Selection of a crystal with a chosen ionisation energy from films with (110) faces that contain nitrogen

This search runs through 12 films with (110) faces that contain nitrogen to find an ionisation energy of 3.17 eV, allowing 0.20 eV. Calculations with LDA in VASP are done for one crystal at a time.

The table lists the mean nearest-neighbour distance of each candidate, taken from earlier calculations.

```json
[
  {"candidate": "YScAl2N4(110)", "crystal structure": "–", "film": "8 Å, Y at the surface", "mean nearest-neighbour distance (Å)": 2.04},
  {"candidate": "GaN(110)", "crystal structure": "zinc blende", "film": "11.0 Å", "mean nearest-neighbour distance (Å)": 1.90},
  {"candidate": "InAlN2(110)", "crystal structure": "I-42d", "film": "4.9 Å", "mean nearest-neighbour distance (Å)": 1.88},
  {"candidate": "Si6AsN5O3(110)", "crystal structure": "–", "film": "14 Å, As at the surface", "mean nearest-neighbour distance (Å)": 1.70},
  {"candidate": "Si2N2O(110)", "crystal structure": "Cmc2_1", "film": "14.0 Å", "mean nearest-neighbour distance (Å)": 1.65},
  {"candidate": "LaLuN2(110)", "crystal structure": "P4/mmm", "film": "5.0 Å", "mean nearest-neighbour distance (Å)": 2.25},
  {"candidate": "LuYN2(110)", "crystal structure": "P4/mmm", "film": "4.7 Å", "mean nearest-neighbour distance (Å)": 2.21},
  {"candidate": "ScInN2(110)", "crystal structure": "P4/mmm", "film": "9.0 Å", "mean nearest-neighbour distance (Å)": 2.20},
  {"candidate": "LiSi2N3(110)", "crystal structure": "Cmc2_1", "film": "13.7 Å", "mean nearest-neighbour distance (Å)": 1.74},
  {"candidate": "BN(110)", "crystal structure": "zinc blende", "film": "12.8 Å", "mean nearest-neighbour distance (Å)": 1.52},
  {"candidate": "ScAlN2(110)", "crystal structure": "P4/mmm", "film": "12.8 Å", "mean nearest-neighbour distance (Å)": 2.07},
  {"candidate": "Si6SbN5O3(110)", "crystal structure": "–", "film": "14 Å, Sb at the surface", "mean nearest-neighbour distance (Å)": 1.72}
]
```

Previous results for films with (110) faces that contain nitrogen relate the two properties. Those with a larger mean nearest-neighbour distance mostly have a lower ionisation energy, and this directs the choice.

Starting with Si6AsN5O3(110), the result is 5.68 eV.

The result exceeds the target. The next candidate should have a larger mean nearest-neighbour distance, and ScAlN2(110), at 2.07 Å, is chosen. It yields 3.86 eV.

Joining the last two results by a straight line gives a mean nearest-neighbour distance of about 2.21 Å for the target. LuYN2(110), whose mean nearest-neighbour distance is 2.21 Å, is the nearest remaining choice and gives 3.13 eV.

This is the crystal sought. The search ends after three runs.